# Matching a target density within a set of crystals that contain tin

Using PBE+D3(BJ) in CP2K, we went through 14 crystals that contain tin one candidate at a time, looking for one with a density of 5.455 g/cm³, within 0.100 g/cm³.

For guidance we list the known mean atomic mass of each candidate:

| candidate | mean atomic mass (u) |
|---|---|
| LaSn2 (Cmce) | 125 |
| ZnSnAs2 (P-4m2) | 83 |
| Mg2Sn (antifluorite) | 56 |
| SnSiO4 (Pmmm) | 35 |
| In3Sn (I4/mmm) | 116 |
| Sn4Se3S5 (P3m1) | 73 |
| CuSn (NiAs type) | 91 |
| Li4SiSnAs4 (Amm2) | 47 |
| GeSnSe3S (P1) | 77 |
| SnSb (rock salt) | 120 |
| GeSnSe4 (P2/m) | 85 |
| SrSnNCl (R3m) | 64 |
| SnSeS (Imma) | 77 |
| BaSnO3 (cubic perovskite) | 61 |

In earlier results for crystals that contain tin, candidates with a higher mean atomic mass mostly also had a higher density, so we let the mean atomic mass steer the search.

The search starts with Sn4Se3S5, which gives 5.073 g/cm³. To bring the result up, we pick a crystal with a higher mean atomic mass, namely ZnSnAs2 (83 u), and obtain 5.431 g/cm³. This is within the tolerance of the target value, so this crystal is the one we were looking for, found after two runs.